For Zn2SeS (P3m1), the biaxial strain in the (0001) plane was sought at which the bulk modulus equalled 68.55 GPa to within 0.50 GPa. The runs used PBEsol in Quantum ESPRESSO. Calculations could be carried out only at -0.8, 0, +0.8 and +1.6 %.

A first calculation was made at 0 %. The result was 71.70 GPa. As the value exceeded the target and one run could not show the direction, a second run was made at -0.8 %. It returned 75.06 GPa. A straight line through the last two runs reached the target at about +0.75 %. The nearest setting available was +0.8 %, which gave 68.33 GPa. This was within the tolerance of the target, and the search ended after three runs.